Calculations at the r2SCAN level with VASP 6.6.1 were used to find the biaxial strain in the (001) plane for which the mean nearest-neighbour distance of PdPt2IrSi4 (Pm) equals 2.4117 Å to within 0.0007 Å. The available settings are restricted to -1, 0, +1 and +2 %.

A value of 2.4103 Å resulted from the initial run at 0 %. The value obtained so far was too low. Since stretching a crystal usually moves its atoms apart, the search moved to +2 %, which gave 2.4165 Å. The target lies between the results at 0 % and +2 %, so +1 % was chosen next. It gave 2.4138 Å. No setting was found that meets the tolerance. The results for 0 % and +1 %, two neighbouring settings, lie on either side of 2.4117 Å. With 2.4103 Å, 0 % comes closest. Interpolating linearly between the two results gives an estimate of about +0.4 %.